This search asks which of 10 crystals that contain nitrogen reaches a Young's modulus of 151.66 GPa, with a tolerance of 10.00 GPa. The calculations use PET-OMat-S in UPET 0.3.1 and treat the candidates one by one.

The table below lists the formation energy of all candidates, taken from calculations done earlier.

| candidate | formation energy (eV/atom) |
|---|---|
| NbRuN2 (P2/m) | -0.183 |
| Ta2SiN (P4/mmm) | -0.055 |
| ScAl3N4 (Pm-3m) | -1.295 |
| CdGeAsN (P3m1) | 0.115 |
| NbBrN (Cmmm) | -0.576 |
| AlFeAsN (P3m1) | 0.031 |
| NaScI2N2 (P4/mbm) | -0.868 |
| Sc4InN5 (I4/m) | -1.503 |
| HfTiNbN3 (I4mm) | -1.519 |
| CdSnSbN (P3m1) | 0.353 |

Earlier work on crystals that contain nitrogen shows a trend that helps here, since a higher formation energy tends to come with a lower Young's modulus. Following this trend, we can pick the next candidate more sensibly. Our first choice is AlFeAsN. Its Young's modulus turns out to be 56.60 GPa. This is too low, so we next try a crystal with a lower formation energy: NbBrN, whose formation energy is -0.576 eV/atom. It gives 145.67 GPa. That is close enough to 151.66 GPa, which makes this crystal the one we wanted. We needed two runs to find it.